Goal: the biaxial strain in its plane at which the band gap of GaTe (single layer) reaches 1.442 eV, within 0.008 eV. Calculations use PBEsol in CP2K. The choice is limited to -1, 0, +1 and +2 %. Runs at other settings are not possible.

At 0 %, the first calculation gives 1.419 eV. Below target. With one point the trend is unknown, so +1 % is tried next. Result: 1.349 eV.

The change was in the wrong direction. A run at -1 %, on the other side, gives 1.444 eV. This is close enough. The search is complete after three runs. An interpolated estimate for exactly 1.442 eV: about -0.92 %.

All runs are listed below in the order they were made.

| strain (%) | band gap (eV) |
|---|---|
| 0 | 1.419 |
| 1 | 1.349 |
| -1 | 1.444 |